## Screening crystals that contain sulfur by minimum direct gap

Our task is to find, among 13 crystals that contain sulfur, a crystal with a minimum direct gap of 4.0 eV, within 0.1 eV. Each candidate gets its own HSE06@PBE calculation in GPAW. The geometry comes from another method: we relax each crystal structure with r2SCAN before computing anything else. We start with what we have, the mean atomic mass of every candidate:

| candidate | structure | mean atomic mass (u) |
|---|---|---|
| LiHS | Pmc2_1 | 13 |
| GaCd2AgS4 | Pmn2_1 | 66 |
| LuAgSeS | I4_1md | 98 |
| AlGaIn2S6 | P-6m2 | 52 |
| ZrSnPb2S6 | Cm | 82 |
| ZnAlGaS4 | I-4 | 41 |
| BaSO4 | Cmcm | 39 |
| GeSnTeS | R3m | 88 |
| NaLiY2S4 | Cm | 42 |
| BaTeS2 | P-42_1m | 82 |
| Zn3SO2 | Cmc2_1 | 43 |
| Mg3ZnCd2Se3S3 | Cm | 58 |
| TaNbS5 | Pmm2 | 62 |

Among crystals that contain sulfur, a higher mean atomic mass mostly goes with a smaller minimum direct gap, judging by earlier results. That guides our choice here. Our first calculation, for BaSO4, gives a minimum direct gap of 7.6 eV. Since we're above the target, we try GeSnTeS, with its higher mean atomic mass of 88 u. It gives 0.7 eV. A straight line through the last two results aims at a mean atomic mass near 65 u. So we run GaCd2AgS4, whose mean atomic mass of 66 u is the closest left, and get 2.2 eV. A straight line through the last two results puts the target at a mean atomic mass of about 40 u. Of the crystals left, ZnAlGaS4 comes nearest, at 41 u, and gives 4.0 eV. So this is the crystal we are looking for, and we stop after four runs.